To find which of 12 crystals of space group R3m has a density of 1.885 g/cm³ within 0.100 g/cm³, we run MS2 calculations in GPAW, one candidate at a time.

The mean atomic mass is already known for each candidate and is listed below.

```
candidate	mean atomic mass (u)
CsClO3	43.27
Al2PN	24.74
Zn2TeSe	84.33
Ga2CS	45.88
KNbSe3	73.78
B2PN	16.65
NaCNO	16.25
Hg2TeSe	151.94
ZnCdSeS	72.21
GaInP2	61.62
RbClO3	33.78
Al2AsP	39.96
```

Earlier results for crystals of space group R3m show that those with a higher mean atomic mass mostly have a higher density, which helps guide the choice here.

First up is B2PN, which gives 3.162 g/cm³. Since the result is above the target, the next candidate should have a lower mean atomic mass. We pick NaCNO (16.25 u), which gives 1.928 g/cm³. That makes it the crystal the search was after, and it ends after two runs.